The aim is to locate the strain along [111] under uniaxial stress for which LaAlO3 (cubic perovskite) has a transverse strain of 0.6 %, accurate to 0.1 %, and VASP calculations at the PBEsol level serve this purpose. In practice this question can only be addressed at -3, -1.5, +1.5 and +3 %, since these are the only settings at which runs are possible.

The opening run is made at +3 % and returns -0.6 %. The result so far was too low, and since a crystal that is stretched in one direction usually shrinks across it, the next run used +1.5 %, which gave -0.3 %.

A linear estimate based on the two latest runs gives roughly -3.0 %, and the calculation at the closest available setting, -3 %, returns 0.6 %. This lies within the tolerance, and the search ended there.